This section determines, by PW91 calculations in SIESTA 5.4.2, the strain along [001] under uniaxial stress that brings the density of ZrN (rock salt) to 7.12 g/cm³ with a tolerance of 0.01 g/cm³. Runs may be carried out at 0, +1, +2 and +3 %, and at no other settings.

The first run, at 0 %, gives 7.16 g/cm³. It is known that stretching a crystal usually lowers its density. With the present value too high, the search therefore moves to +2 %, which returns 7.07 g/cm³.

Fitting a straight line to the last two results puts the target at roughly +0.9 %. The closest setting that can be used is +1 %, and it gives 7.12 g/cm³. With this the target of 7.12 g/cm³ is met to within tolerance, and no further runs are needed.